Among 11 crystals that contain zinc, a crystal with a longitudinal speed of sound of 3.2 km/s, within 0.1 km/s, was sought. Candidates were calculated one after another using PET-OMat-S in UPET 0.3.1.

For each candidate, the mean atomic mass was known beforehand:

| candidate | structure | mean atomic mass (u) |
|---|---|---|
| ZnFe3C | Pm-3m | 49.0 |
| ZnSiO3 | R3c | 28.3 |
| ZnGeN2 | R-3m | 41.5 |
| TiZn2 | cubic Laves | 59.5 |
| ZnPbS2 | R-3m | 84.2 |
| Zn2Sn2As3P | C2 | 78.0 |
| VZn2BO6 | R3 | 28.9 |
| ZnCd6HgSe8 | P1 | 98.3 |
| ZnAgAuGeTe4 | P2 | 119.2 |
| MgZn2Cd2S5 | R3m | 54.0 |
| Zn2SnS3 | P-3m1 | 57.6 |

In earlier results for crystals that contain zinc, a lower longitudinal speed of sound was mostly found where the mean atomic mass was higher. This trend guided the search. The first calculation, for MgZn2Cd2S5, gave 4.8 km/s. To bring the value down toward the target, Zn2Sn2As3P was taken next for its higher mean atomic mass of 78.0 u. The result was 4.3 km/s. Since the last result exceeded the target, ZnCd6HgSe8 was tried next, as its mean atomic mass of 98.3 u was higher. It gave 3.5 km/s. The result was above the target, so the next candidate had a higher mean atomic mass. This was ZnAgAuGeTe4 (119.2 u), which gave 3.2 km/s. This crystal was within the tolerance of the target, and the search ended after four runs.